Searching among crystals of four elements for a chosen effective electron mass

Among 12 crystals of four elements, is there one whose effective electron mass comes to 0.29 mₑ, within 0.03 mₑ? The effective electron mass of each candidate is worked out in turn, using PBEsol in VASP. Here are the candidates alongside their minimum direct gap, as found in earlier calculations.

```
candidate	minimum direct gap (eV)
TlAgGeF6 (F-43m)	2.864
Zr2HfGeO8 (Amm2)	2.540
CsCSN (Pnma)	4.199
TiPbSO2 (Pmm2)	0.885
Mg4TeSeS2 (Cm)	1.909
La2MgTiO6 (P2_1/c)	3.237
Hg2PbTe2Se (Imm2)	0.470
Zn4SiSn3P8 (C2)	1.154
ZrSnPb2O6 (Fm-3m)	2.487
AlGaInN3 (Cmc2_1)	1.388
ScAl2In3N6 (C2/m)	2.224
Mg4ZnHgO6 (P-3m1)	1.171
```

Earlier results for crystals of four elements show that those with a larger minimum direct gap mostly have a larger effective electron mass as well, which helps to guide the choice.

Beginning with Zr2HfGeO8, we obtain an effective electron mass of 0.60 mₑ.

That is too high, so the next candidate should have a smaller minimum direct gap: Mg4TeSeS2, with 1.909 eV. It gives 0.23 mₑ.

A straight line through the last two points suggests a minimum direct gap near 2.011 eV. Of those left, ScAl2In3N6 (2.224 eV) comes closest, and yields 0.20 mₑ.

Here the rule of thumb fails: the value for ScAl2In3N6 moves away from the target, so the minimum direct gap cannot be all that matters. The search carries on. To bring the value up, the next choice has a larger minimum direct gap: ZrSnPb2O6, at 2.487 eV, giving 0.27 mₑ.

That settles it: this is the crystal that meets the target of 0.29 mₑ.